We ask at which biaxial strain in the (0001) plane the volume per atom of GePb4Te4Se (R3m) reaches 30.35 Å³ within 0.05 Å³, and answer this with PBEsol calculations in VASP 6.6.1. We compute this quantity only at -1.6, -0.8, 0, +0.8 and +1.6 %.

Starting at 0 %, we obtain a value of 30.83 Å³. Because stretching a crystal usually gives it more volume and the present value is too high, we choose -1.6 % as the next setting. It gives 30.36 Å³. The result meets the tolerance, and no further runs are needed.